Finding the strain along [100] under uniaxial stress that gives HfSi (Pnma) a desired density

Using VASP with PBE, we looked for the strain along [100] under uniaxial stress at which HfSi (Pnma) attains a density of 10.044 g/cm³, accepting results within 0.004 g/cm³. Runs are available at -1, -0.5, 0, +0.5 and +1 % and at no other settings.

The first run, at +1 %, gives 9.961 g/cm³. The value so far is too low. Since stretching a crystal usually lowers its density, the next run moved to +0.5 %, which gave 9.982 g/cm³. From a straight line through the last pair of results, the target should be reached near -0.98 %. The nearest setting available to us is -1 %, and it yields 10.044 g/cm³. That result lies within the tolerance, and no further runs were needed. The search took three runs in total.